**Picking a crystal by its density of states near the Fermi level from films that contain niobium**

Which of 11 films that contain niobium has a density of states near the Fermi level of 0.39 states/eV per atom, within 0.02 states/eV per atom? The density of states near the Fermi level is calculated with PBEsol in GPAW 26.7.0, one candidate at a time. The candidates and their mean nearest-neighbour distances, as obtained in earlier calculations:

```
candidate       crystal structure                     film  mean nearest-neighbour distance (Å)
Nb2C(100)                    Pnma                   16.3 Å                                2.143
Hf3Nb2C5(001)                   –  12 Å, Nb at the surface                                2.177
NbWSi2Ge2(010)                 Cm                    6.6 Å                                2.564
NbS(11-20)                WC type                    9.8 Å                                2.473
Ta2NbV2C5(001)               Immm                    7.7 Å                                2.119
Nb9Zn2Sn(111)                   –   7 Å, Zn at the surface                                2.829
NbWGe4(110)                  C2/m                   12.4 Å                                2.657
NbC(001)                rock salt                    8.9 Å                                2.128
TiNbC2(11-20)                R-3m                    9.3 Å                                2.118
TaNb2C3(010)                 Immm                    4.4 Å                                2.125
Nb5Se2S2(001)                C2/m                   13.8 Å                                2.528
```

Guide for the choice: in earlier results for films that contain niobium, the density of states near the Fermi level was mostly higher where the mean nearest-neighbour distance was larger. Starting with Nb5Se2S2(001), the density of states near the Fermi level comes out at 0.61 states/eV per atom. The result is above the target. We move to a smaller mean nearest-neighbour distance and take NbS(11-20) (2.473 Å), which gives 0.78 states/eV per atom. With NbS(11-20) the result moved the wrong way, which shows that the mean nearest-neighbour distance does not account for everything. Since that is too high, Nb2C(100), with a smaller mean nearest-neighbour distance of 2.143 Å, is next. Result: 0.55 states/eV per atom. Above the target. Next is TiNbC2(11-20), whose mean nearest-neighbour distance is smaller at 2.118 Å, with a result of 0.36 states/eV per atom. Since that is too low, NbC(001), with a larger mean nearest-neighbour distance of 2.128 Å, is next. Result: 0.39 states/eV per atom. It meets the target 0.39 states/eV per atom, and the search ends with this crystal.